Here is the question. Which of these 8 crystals that contain magnesium has a minimum direct gap of 2.686 eV, within 0.100 eV? We calculate the minimum direct gap one candidate at a time, with HSE03 in VASP 6.6.1. One point on the geometry. The structures come from an earlier relaxation with r2SCAN. We do know the mean atomic mass of every candidate. The table lists it:

```
candidate	structure	mean atomic mass (u)
Sr2MgSi2O7	P-42_1m	30.64
Mg2ZnCdO4	P4/mmm	36.30
Mg2Si	antifluorite	25.56
MgGeN2	P3m1	31.24
MgSnN2	P3m1	42.76
Mg4As2Se	P-6m2	46.58
MgCdTe2	R3m	97.98
MgSiN2	P3m1	20.10
```

Here is a rule of thumb for crystals that contain magnesium. When the mean atomic mass is higher, the minimum direct gap is mostly smaller. Earlier results support this, and we use it to choose.

Take MgSnN2 first. It gives 0.529 eV. Below target. We go to MgSiN2, with its lower mean atomic mass of 20.10 u, and get 2.713 eV. This is close enough to 2.686 eV. So this crystal is the one we wanted.